Locating the share of P replaced by As at which MgGeP2 (I-42d) reaches a target density

Search over share of P replaced by As for MgGeP2 (I-42d). Goal: density 2.9 g/cm³ ± 0.1 g/cm³. Each run uses PBE in GPAW. Runs are available only at 0, 25, 50, 75 and 100 %.

Run 1 at 75 % yields 3.8 g/cm³. The value is too high, and one run does not show the direction. A second run at 25 % gives 3.2 g/cm³.

The value moved toward the target without reaching it, so the next run goes further, to 0 %. It gives 2.9 g/cm³. The target was 2.9 g/cm³. This result is within tolerance, and the search stops here.